The mean nearest-neighbour distance of Mn2CoNiSb2 (R3m) should come to 2.47 Å, give or take 0.01 Å. We vary the pressure and compute the mean nearest-neighbour distance with PBEsol in VASP. Calculations exist for 0, 3, 6 and 12 GPa and for no other settings.

We start at 6 GPa. The result is 2.45 Å. Because pressure usually brings the atoms closer together, a result that is too low calls for a move toward 3 GPa. That run gives 2.47 Å. This lies within the tolerance of the target. The search took two runs.